This workflow looks for the biaxial strain in the (0001) plane that brings the volume per atom of Ti2ZnGeO6 (R3) to 10.83 Å³, allowing a deviation of 0.01 Å³, and answers the question with PET-MAD-S 1.6 calculations in UPET 0.3.1. No runs can be made between the listed settings, which are -3, -2, -1 and 0 %.

The search begins at 0 %, where the calculation gives 11.03 Å³. The latest result is too high. The next setting is taken from the side indicated by the fact that stretching a crystal usually gives it more volume, so the search proceeds to −1 %, where the value is 10.97 Å³.

Following a straight line through the previous two runs, the target should lie near −3.3 %. The nearest setting that can be used is −3 %, and it yields 10.83 Å³. This meets the target within the allowed tolerance, and the search ends with three runs in total.